The question was at which pressure the lattice parameter c of CuSn3 (C2/m) would be 8.075 Å, with a tolerance of 0.010 Å. It was answered by runs with PBEsol in VASP 6.6.1. Calculations could be carried out only at 0, 2, 4 and 6 GPa.

The first run, at 0 GPa, gave 8.281 Å. The value so far was too high. Since pressure usually shortens the lattice parameters, the next run used 4 GPa, which gave 8.140 Å.

From the last two runs, a linear estimate placed the target at roughly 5.8 GPa. The nearest setting available was 6 GPa, which gave 8.076 Å. The result lay within the tolerance around the target of 8.075 Å, so no further run was made.